# A wanted effective electron mass within a set of crystals of space group R3m

The task is to find, among 8 crystals of space group R3m, one whose effective electron mass is 0.098 mₑ to within 0.010 mₑ. Each candidate is calculated in turn with PBE+D3(BJ) in CP2K 2026.2. Keep in mind that the structures were not relaxed with the same method: the relaxation was done with PBE. The table below lists the minimum direct gap of each candidate, taken from earlier calculations.

| candidate | minimum direct gap (eV) |
|---|---|
| SnC | 1.423 |
| Al3Ga2AsP4 | 1.334 |
| LiAlS2 | 1.405 |
| Al3In2As3P2 | 0.716 |
| Al2AsP | 2.090 |
| Al2In3P5 | 1.158 |
| Al6GaAs7 | 1.209 |
| GaIn4P5 | 0.348 |

Earlier results for crystals of space group R3m suggest a trend: a larger minimum direct gap usually comes with a larger effective electron mass. The choice of candidates follows this trend.

We start with Al2AsP. Its effective electron mass is 0.321 mₑ. The result is above the target, so the next candidate should have a smaller minimum direct gap. We take Al2In3P5, whose minimum direct gap is 1.158 eV, and get 0.103 mₑ. That is within the tolerance, so this crystal is the one we wanted.